### A search among crystals of space group P6/mmm for a given density

This section reports on a search among 11 crystals of space group P6/mmm for one with a density of 7.34 g/cm³, with a tolerance of 0.20 g/cm³. Each candidate is calculated in turn with PBE in VASP.

The mean atomic mass of each candidate is already known and is listed in the following table.

| candidate | mean atomic mass (u) |
|---|---|
| CaCu5 | 59.6 |
| InNi | 86.8 |
| TlBi2 | 207.4 |
| Si2Sn | 58.3 |
| BaPt5 | 185.5 |
| YZn3C2 | 51.5 |
| Li3P | 12.9 |
| HfCo3P2 | 69.5 |
| ScZn3C2 | 44.2 |
| LaZn3C2 | 59.8 |
| YMn6Si4Ge2 | 52.0 |

Within crystals of space group P6/mmm, earlier results suggest that the density is mostly higher where the mean atomic mass is higher. The candidates are chosen with this in mind. The search started from BaPt5, for which the calculated density is 15.60 g/cm³. Since the value exceeds the target, the next candidate was chosen with a lower mean atomic mass. This is YZn3C2, at 51.5 u, and the result was 6.48 g/cm³. A linear estimate from the last two results suggests a mean atomic mass of roughly 64.1 u. The closest remaining candidate is LaZn3C2, with 59.8 u, whose calculation yielded 7.08 g/cm³. Since the value falls short of the target, the next candidate was chosen with a higher mean atomic mass. This is HfCo3P2, at 69.5 u, and the result was 9.37 g/cm³. After four runs, the search is closed without a suitable crystal. The results obtained, read together with the guiding rule, place the required mean atomic mass between 59.8 u and 69.5 u. No untried candidate lies within these bounds. The nearest value recorded was 7.08 g/cm³, for LaZn3C2.